**Which of the crystals that contain aluminium has the wanted minimum direct gap**

Sought is a crystal among 13 crystals that contain aluminium whose minimum direct gap lies within 0.1 eV of 1.3 eV. Calculations use PBE+D3(BJ) in CP2K 2026.2, one candidate after another. All structures come from an earlier relaxation with PBEsol, a different method. Each candidate's mean atomic mass is listed here:

| candidate | structure | mean atomic mass (u) |
|---|---|---|
| AlInO3 | C2/m | 38.0 |
| AlGaB2N4 | Cm | 21.8 |
| AlGa5As2P4 | Cm | 54.1 |
| AlGaIn2P4 | P3m1 | 56.3 |
| AlN | wurtzite | 20.5 |
| Al4Ga2As5P | P3m1 | 54.4 |
| Al2Ga3InAs6 | P31m | 69.0 |
| AlGa4P5 | I-4m2 | 46.1 |
| Al4Sb3As | P-43m | 68.5 |
| Al2AsP | Cm | 40.0 |
| AlGa2As2P | I-4m2 | 57.9 |
| Al2Ga2PN3 | Pm | 33.3 |
| Al3AsP2 | Imm2 | 36.3 |

For crystals that contain aluminium, earlier results suggest that a higher mean atomic mass mostly comes with a smaller minimum direct gap. The candidates are picked with this in mind.

For AlGa4P5, the first candidate, the calculation gives 1.6 eV. Above the target: a higher mean atomic mass is needed, and AlGa5As2P4, at 54.1 u, gives 1.4 eV. The calculation for AlGa5As2P4 gives 1.4 eV, which meets the target. In total, two runs were made.